The aim here is to find the biaxial strain in its plane at which the ionisation energy of Zr3Hf2S10 (single layer) reaches 6.589 eV, within 0.020 eV. Calculations with PBE in CP2K provide the answer. Because runs can only be performed at -2.4, -1.2, 0, +1.2 and +2.4 %, the question comes down to choosing among these settings.

At 0 %, the opening run comes out at 6.698 eV. Since the value is too high and the direction is not yet known, a second run is made at +1.2 %. It yields 6.783 eV.

A straight line through the last two runs reaches the target at about -1.5 %. The nearest available setting is -1.2 %, which gives 6.602 eV. The result sits close enough to the target to count as a hit, and the search finishes after three runs.